For Ba2TiSnO6 (P4/mmm), a volume per atom of 13.07 Å³ is wanted, within 0.01 Å³. The strain along [100] under uniaxial stress that gives it is found from PET-OMAD-S+D3(BJ) calculations in UPET. Calculations can be carried out at 0, +1, +2 and +3 %, and at no other settings.

At 0 %, a first value of 13.03 Å³ is obtained.

The present value is too low. The side to search is set by a known relation: stretching a crystal usually gives it more volume. Accordingly +2 % is used. It yields 13.17 Å³.

A straight line through the last two results points to about +0.6 %. The closest available setting, +1 %, gives 13.10 Å³.

Between 0 % and +1 %, no further settings are available. The target of 13.07 Å³ falls between their results, but neither is within the tolerance. The closer value, 13.10 Å³, is given by +1 %. By a straight line between the two results, the target would be reached at about +0.6 %.